This section finds the pressure giving ScAl2InO6 (P-3m1) a band gap of 2.987 eV, within 0.010 eV, using PBEsol calculations in SIESTA 5.4.2. Calculations are available only at 0, 3, 6 and 9 GPa.

At 0 GPa, the first calculation yields 2.790 eV. After the first run, at a boundary setting, the value fell short of the target. The search continues on the one remaining side with 3 GPa, which yields 2.888 eV.

Fitting a straight line to the last two results puts the target near 6.0 GPa. The run at 6 GPa, the closest available setting, gives 2.985 eV. This is within the tolerance, and the search ends.